### Tuning the strain normal to the plane of SiCO4 (P2_1) by biaxial strain in the (001) plane

Runs with PBEsol in VASP 6.6.1 are used to pin down the biaxial strain in the (001) plane at which the strain normal to the plane of SiCO4 (P2_1) equals -1.07 %, to within 0.10 %. The set-up allows -2.4, -1.2, +1.2 and +2.4 % only, so any answer has to come from one of these.

The first run, at -2.4 %, gives 1.33 %.

Current result too high. Physically, a crystal that is stretched in a plane usually gets thinner across it. That points towards +1.2 %, which returns -0.56 %.

A straight line through the last two runs reaches the target at about +2.2 %. The nearest setting available is +2.4 %, which gives -1.04 %.

That is within the tolerance of the target, so the search stops here after three runs.